Niobium-doped crystals that contain oxygen: picking a crystal by its change in volume per atom

Find one of 9 niobium-doped crystals that contain oxygen whose change in volume per atom is −0.40 %, within 0.09 %. You compute the candidates one after another using CHGNet 0.3.0 in the chgnet package. The following table shows, for each candidate, the distance to the site's neighbours that earlier calculations report.

| candidate | crystal structure | defect | mean distance to neighbours (Å) |
|---|---|---|---|
| LuTaO4 | C2/c | Nb-doped, cell of 24 atoms | 1.926 |
| HfGeO4 | I4_1/a | Nb-doped, cell of 24 atoms | 1.913 |
| BaSrTi2O6 | Amm2 | Nb-doped, cell of 40 atoms | 2.027 |
| Li2HfWO6 | R3 | Nb-doped, cell of 40 atoms | 2.037 |
| LiTaO3 | R3c | Nb-doped, cell of 40 atoms | 2.026 |
| WMoO6 | P4mm | Nb-doped, −1.5% biaxial strain in the (001) plane, cell of 32 atoms | 1.928 |
| LaVO4 | P2_1/c | Nb-doped, cell of 24 atoms | 1.886 |
| Zr3HfO8 | Pmm2 | Nb-doped, cell of 24 atoms | 1.982 |
| TaNO | P2_1/c | Nb-doped, cell of 24 atoms | 2.125 |

We pick candidates with a simple rule that holds for niobium-doped crystals that contain oxygen: a larger distance to the site's neighbours usually comes with a smaller change in volume per atom.

First you compute Nb-doped LuTaO4 and get 0.28 %. Too high, so you choose Nb-doped Zr3HfO8, whose distance to the site's neighbours is larger at 1.982 Å. The calculation gives −0.42 %. The value is close enough to −0.40 %, so this crystal is the answer.